The question is at which strain along [010] under uniaxial stress the density of PtGe (Pnma) comes to 13.21 g/cm³, within 0.01 g/cm³. It is settled by PBE calculations run in VASP. The settings open to us are limited to -2, -1, 0, +1 and +2 %.

At +1 % the result is 13.14 g/cm³.

Next run: -1 %, chosen because the value is too low and stretching a crystal usually lowers its density. It gives 13.21 g/cm³.

This is within the tolerance, so the search ends.